Among 14 crystals of space group P-6m2, a crystal with a density of 7.94 g/cm³ is sought, within a tolerance of 0.30 g/cm³. Each candidate is calculated in turn, with rev-vdW-DF2 in VASP 6.6.1. The following table gives the known mean atomic mass of each candidate.

| candidate | mean atomic mass (u) |
|---|---|
| TaMoSe4 | 99 |
| Nb2WMoS8 | 60 |
| NbWMo2Se8 | 92 |
| VCrAs2Cl2 | 54 |
| ReSnTe2S2 | 104 |
| TaCrAs2Cl2 | 76 |
| NbMoSe4 | 84 |
| Al3B5N8 | 15 |
| CuRu5 | 95 |
| PtRu5 | 117 |
| HgPbSe2 | 141 |
| NbGaTe2Se2 | 96 |
| TaWMo2Se8 | 99 |
| VMoSe4 | 77 |

The choice is guided by a trend seen in earlier results for crystals of space group P-6m2: where the mean atomic mass is higher, the density is mostly higher as well.

The first calculation, for NbMoSe4, yielded 6.59 g/cm³. As the value is too low, the search moved to a higher mean atomic mass, choosing TaMoSe4 (99 u). The calculation gave 7.70 g/cm³. The result matches the target of 7.94 g/cm³, so this is the crystal that was looked for. The search took two runs.